WCS (C2/m) with the pressure varied to match a required density

The exercise asked at which pressure the density of WCS (C2/m) reached 11.06 g/cm³, within 0.02 g/cm³. Calculations with r2SCAN in GPAW were used to answer it. Runs could be carried out only at 0, 2.5, 5, 7.5 and 10 GPa, so the search was restricted to these settings.

At 5 GPa, the first calculation gave 10.86 g/cm³.

At this stage the value was too low. It is known that pressure raises the density. The search therefore continued with 10 GPa, and the result was 11.06 g/cm³.

With the result inside the tolerance around the target of 11.06 g/cm³, the search finished after two runs.